Target: a maximum atomic spin moment of 2.0 μB, within 0.1 μB. Candidates: 13 films that contain platinum. Each is calculated in turn with PBEsol, using GPAW.

From earlier calculations, the candidates have the following densities of states near the Fermi level:

```
candidate        crystal structure                     film  DOS within 0.2 eV of the Fermi level (states/eV per atom)
FeNi2Pt(110)                  Imma                    6.3 Å                                                        0.9
Fe3Ni2Pt3(111)                   –   8 Å, Pt at the surface                                                        0.9
CoNiPt2(110)                  Pmmm                    8.6 Å                                                        1.2
Ni3Pt(111)              Cu3Au type                    6.2 Å                                                        1.8
FeCoNiPt(110)                 Pmm2                    8.4 Å                                                        1.0
CoNiPt(11-20)                 P3m1                    5.2 Å                                                        1.2
MnFePt2(110)                     –   8 Å, Mn at the surface                                                        0.9
AlCo2Pt(100)                I4/mmm                    9.1 Å                                                        1.2
FeCo2Pt(110)                     –   8 Å, Pt at the surface                                                        1.1
Fe2Co2NiPt(010)               Amm2                    5.5 Å                                                        1.1
Co3Pt(111)              Cu3Au type                    8.3 Å                                                        1.1
Mn2PtIr(001)                  C2/m                    4.3 Å                                                        1.3
MnAl2Pt3(110)                    –  13 Å, Mn at the surface                                                        0.5
```

For films that contain platinum, a higher density of states near the Fermi level has mostly gone with a smaller maximum atomic spin moment in earlier results, and the choice follows this. Starting with Fe2Co2NiPt(010), the calculation gives 2.9 μB. The result is above the target. A higher density of states near the Fermi level is needed, so CoNiPt2(110) (1.2 states/eV per atom) comes next and gives 2.0 μB. The search is over: this is the crystal sought. Total: two runs.